Calculations with PBEsol in the unnamed code are run on 9 crystals that contain silicon, one after the other, until one has a formation energy of 0.2188 eV/atom within 0.0300 eV/atom.

The following table gives the volume per atom of every candidate. The values come from earlier calculations.

| candidate | structure | volume per atom (Å³) |
|---|---|---|
| Si4Ge3SnC2 | Cm | 17.4 |
| HfMn3Fe3SiGe5 | P2 | 13.1 |
| Si5Sn2Pb | Cmm2 | 25.4 |
| ZrTiSi3Ge | C2 | 15.5 |
| Y2Si2O7 | P2_1/m | 12.7 |
| LiCo2Si | Heusler | 9.8 |
| CdAu2SiTe4 | I-42m | 30.2 |
| V3WSi2 | Fmm2 | 13.3 |
| SiSn | NiAs type | 21.9 |

In earlier results for crystals that contain silicon, volume per atom and formation energy mostly rise together. We pick candidates with this in mind.

1. The search begins with LiCo2Si. The calculated formation energy is −0.4576 eV/atom.
2. This is too low. A crystal with a larger volume per atom is next: HfMn3Fe3SiGe5, with 13.1 Å³. It gives −0.3634 eV/atom.
3. Too low. Next is Si4Ge3SnC2, whose volume per atom is larger at 17.4 Å³. The result is 0.2239 eV/atom.

This crystal is the one that was looked for.